Finding the pressure at which YRu2Si2 (I4/mmm) reaches a set mean nearest-neighbour distance

At which pressure does the mean nearest-neighbour distance of YRu2Si2 (I4/mmm) reach 2.486 Å, within 0.002 Å? We answer this with PBEsol calculations in the unnamed plane-wave code. Only the settings 0, 4, 8 and 12 GPa are available, so the search is limited to these values.

The first run, at 0 GPa, gives 2.514 Å. So far the result is too high. We know that pressure usually brings the atoms closer together, so the next run uses 4 GPa. It gives 2.499 Å. A straight line through the last two runs reaches the target at about 7.5 GPa. The nearest available setting is 8 GPa, which gives 2.485 Å. This meets the target of 2.486 Å within the tolerance. The search is complete.

Below is the full list of runs, kept in the order in which they were done.

| pressure (GPa) | mean nearest-neighbour distance (Å) |
|---|---|
| 0 | 2.514 |
| 4 | 2.499 |
| 8 | 2.485 |